Which pressure gives HfCo2Si2 (I4/mmm) a change in volume per atom of −5.51 %, within 0.20 %? To find out, we calculate the change in volume per atom with PBE in GPAW at several settings. Only the settings 4, 8, 12 and 16 GPa are open to calculation, and no values in between can be tried.

At 4 GPa, the starting point, the result is −1.98 %.

An extreme setting was used first, and it produced a value above what we want. The search can only go one way from there. The next run, with 12 GPa, gives −5.39 %.

The search is finished, since this value is close enough to −5.51 %. It took two runs.